# Selecting one of the crystals of space group R-3m by its degree of spin polarisation near the Fermi level

The search looks among 8 crystals of space group R-3m for one with a degree of spin polarisation near the Fermi level of 14.59 %, within 2.00 %. Each candidate is calculated in turn with LDA (VWN) in FLEUR MaX-R8.1. Before the calculations, all structures were relaxed with PBE. The table lists the candidates with their known mean atomic mass.

```
candidate,mean atomic mass (u)
Y2Al3Fe,52
Sc2Al3Fe,38
KTiS2,38
FePd,81
La2Al3Fe,69
NiPt,127
CoPd,83
MnPd,81
```

Earlier results for crystals of space group R-3m show that those with a higher mean atomic mass mostly have a higher degree of spin polarisation near the Fermi level. This trend guided the choice of candidates.

The first candidate is CoPd. Its degree of spin polarisation near the Fermi level is 75.48 %. This exceeds the target. KTiS2 is chosen next, since its mean atomic mass of 38 u is lower. The result is 14.73 %. This crystal is the one sought. The search needed two runs in total.